## Finding the biaxial strain in the (0001) plane that gives ZnSiN2 (R3m) a chosen mean nearest-neighbour distance

In this example we want to find the biaxial strain in the (0001) plane at which the mean nearest-neighbour distance of ZnSiN2 (R3m) comes to 1.751 Å, within 0.001 Å. We answer this with calculations using revPBE+D3(BJ) in SIESTA 5.4.2. Only -4.5, -3, -1.5 and 0 % are available as settings for the runs, and any answer must be chosen from among them.

Our first calculation, at 0 %, yields 1.778 Å. With a value that is too high, we can use what physics tells us to pick the next setting. In this case stretching a crystal usually moves its atoms apart, which points toward -3 %, and that setting gives 1.759 Å. A straight line through the last two runs reaches the target at about -4.3 %. The nearest setting available is -4.5 %, and it gives 1.750 Å. That result is close enough to the target, 1.751 Å, and the search ends after three runs.